At which biaxial strain in the (110) plane does the maximum zone-centre phonon frequency without LO shift of AlP (zinc blende) come to 433.7 cm⁻¹, within a tolerance of 0.8 cm⁻¹? To answer this, a series of PBE calculations was run in VASP. Calculations are available only at -0.8, 0, +0.8 and +1.6 %, so the answer can be given only in terms of these settings.

The first setting tried is 0 %, which gives 426.6 cm⁻¹. With the value too low and only one point available, it is unclear which way the setting should move, so a further run is made at −0.8 %, where the result is 434.2 cm⁻¹. This lies within the tolerance of the target, and the search therefore ends here. By interpolation between the runs, a value of exactly 433.7 cm⁻¹ corresponds to a setting of about −0.747 %.